We search 8 crystals that contain tellurium for one with a minimum direct gap of 0.721 eV (to within 0.100 eV), calculating candidates one by one with HSE06 in the unnamed plane-wave code. The crystal structures were relaxed beforehand with r2SCAN. The mean atomic mass is already known for each candidate and is listed below.

```
candidate	structure	mean atomic mass (u)
Zn2CdTe2S	Cm	88
Ag2SnTe3	Cmc2_1	120
MgGe2TeO6	Fm-3m	39
GePb4Te5	R-3m	154
Ca2MgTe3	Cc	81
Zn2Cd2Te3Se	P3m1	102
Ag2SiTe3	Cmc2_1	104
Ag2GeTe3	Cmc2_1	112
```

Among crystals that contain tellurium, a higher mean atomic mass has mostly gone with a smaller minimum direct gap in earlier results. We use this to pick candidates. We start with Zn2CdTe2S, which gives 1.628 eV. To bring the value down, the search moves to a higher mean atomic mass and takes Ag2GeTe3 (112 u), which gives 0.707 eV. That matches the target of 0.721 eV, so this is the crystal sought.